At which pressure does the minimum optical phonon frequency of GaCuSe2 (I-42d) reach 57 cm⁻¹, within 1 cm⁻¹? Calculations with PBEsol in GPAW answer this. Calculations are available only at 0, 2, 4 and 6 GPa.

A first run at 4 GPa yields 52 cm⁻¹.

A second run is needed to find the direction, as the value is too low. At 6 GPa it gives 47 cm⁻¹.

A linear estimate from the last two runs puts the target near 2.0 GPa. The closest available setting is 2 GPa, which gives 57 cm⁻¹.

That lies close enough to the target of 57 cm⁻¹, and the search stops here.